## TaVC2 (P-6): finding the share of V replaced by W that gives the wanted mean nearest-neighbour distance

Here the goal is a mean nearest-neighbour distance of 2.0797 Å for TaVC2 (P-6), within 0.0020 Å, and the setting to vary is share of V replaced by W. All runs use PBEsol in VASP. Settings other than 0, 33.3, 66.7 and 100 % could not be run, so only those values are covered.

Starting at 66.7 %, the result is 2.1007 Å. That is too high, and one run doesn't show which way to go, so the second run is at 0 %. It gives 2.0593 Å. Linearly, the last two runs point to about 33 %. I used 33.3 %, the nearest setting, and got 2.0784 Å. Close enough: the result is within tolerance, and three runs were needed in total.